The question now is at which biaxial strain in the (001) plane the volume per atom of Mg2Cu5 (I4/mmm) reaches 13.785 Å³, to within 0.020 Å³. I answer it with PET-MAD-S 1.6 calculations in UPET 0.3.1. The runs I have available cover -1.5, 0, +1.5 and +3 % and nothing in between.

I begin at -1.5 %, which gives 13.443 Å³. So far the result is too low, and I know that stretching a crystal usually gives it more volume. That points me to 0 %. It gives 13.533 Å³.

The linear estimate from the last two runs is about +4.2 %. The nearest setting I can use is +3 %, and there I obtain 13.777 Å³. That meets the target 13.785 Å³ within the tolerance, and I stop.

The next table gathers the runs described so far, listed in the order I ran them.

| strain (%) | volume per atom (Å³) |
|---|---|
| -1.5 | 13.443 |
| 0 | 13.533 |
| 3 | 13.777 |